Which of 13 films that contain silicon reaches a work function of 4.946 eV, to within 0.070 eV? Candidates are calculated in turn with PBEsol in the unnamed plane-wave code.

Earlier calculations provide the mean nearest-neighbour distance of all candidates, as summarized below.

```
candidate,crystal structure,film,mean nearest-neighbour distance (Å)
Si4GeC(11-20),P3m1,5.4 Å,2.118
ZrTiSi2(100),P2_1/m,5.1 Å,2.578
LaCoSi(100),P4/nmm,8.0 Å,2.437
TaWSi4(010),–,"8 Å, Si at the surface",2.534
Ti2Si3Ge(100),C2,8.4 Å,2.534
YNi2Si2(100),I4/mmm,5.9 Å,2.366
Si4Ge6SnPb(010),Cm,6.1 Å,2.467
BaSi2(10-11),P6/mmm,14.5 Å,2.681
CoNi2Si6(100),Immm,5.7 Å,2.290
NiPdSiGe(100),Pmn2_1,6.9 Å,2.319
Co2Pd4Si3(010),Amm2,15.5 Å,2.333
Si7C(010),Cm,7.3 Å,2.094
PdPtSiGe(001),P2_1/m,6.1 Å,2.418
```

Earlier results for films that contain silicon show that those with a larger mean nearest-neighbour distance mostly have a smaller work function, and this guides the choice of candidates.

For Si4Ge6SnPb(010), the first candidate, the result is 4.767 eV. The next candidate, PdPtSiGe(001), has a smaller mean nearest-neighbour distance of 2.418 Å, chosen because the last result was too low. Its result is 4.484 eV. The step to PdPtSiGe(001) led away from the target, against the rule of thumb, so the mean nearest-neighbour distance cannot be the whole story. The search carries on. With the result below the target, the search moves to a smaller mean nearest-neighbour distance and takes CoNi2Si6(100) (2.290 Å), which gives 4.930 eV. This crystal is the one sought, which ends the search after three runs.